The question here is at which biaxial strain in the (001) plane the strain normal to the plane of KNiF3 (cubic perovskite) reaches 1.23 %, within 0.20 %. We answer it with SevenNet-l3i5 calculations in SevenNet 0.13.0. Keep in mind that runs are possible only at -3, -1.5, +1.5 and +3 %, and at no other setting.

The first run is at +3 %, and it gives -1.92 %.

The value so far is too low. We know that a crystal that is stretched in a plane usually gets thinner across it, so the next setting should be on the side this points to. That is +1.5 %, and it gives -1.01 %.

Putting a straight line through the last two results puts the target at roughly -2.2 %. The closest setting is -1.5 %, and there we get 1.10 %.

That is within the tolerance, and the search stops after three runs.